### How I picked one of the crystals that contain gallium for its band gap

I wanted to find, among 12 crystals that contain gallium, one with a band gap of 1.8 eV give or take 0.1 eV. Each candidate was calculated in turn with BLYP in Quantum ESPRESSO 7.5. All geometries had been relaxed with PBE before I ran these calculations. The table below gives the known mean atomic mass of each candidate.

```
candidate       structure  mean atomic mass (u)
Zn3GaInO6             R3m                 43.33
GaIn4As4P            I4mm                 85.97
ScAlGaN3             Imm2                 30.61
Ga2Tl2Te3Se          Fmm2                126.25
AlGa2BN4               Cm                 29.16
LuAlGaN3             Imm2                 52.28
LuYGaN3              Imm2                 62.60
GaNi6Bi              Pmm2                 78.86
GaN           zinc blende                 41.87
AlGaInB3P3N3           P3                 31.57
GaIn4SbAs4           I4mm                 95.05
Ga2O3                C2/m                 37.49
```

I chose the next candidate using a trend from earlier results: for crystals that contain gallium, a higher mean atomic mass mostly means a smaller band gap.

For AlGaInB3P3N3, my first candidate, the band gap is 0.6 eV. To bring the value up, AlGa2BN4 is chosen for its lower mean atomic mass (29.16 u). Result: 2.8 eV. With the value too high, the next candidate is ScAlGaN3, with a higher mean atomic mass (30.61 u). It yields 1.8 eV. That matches 1.8 eV, so this is the crystal I was after, found in three runs.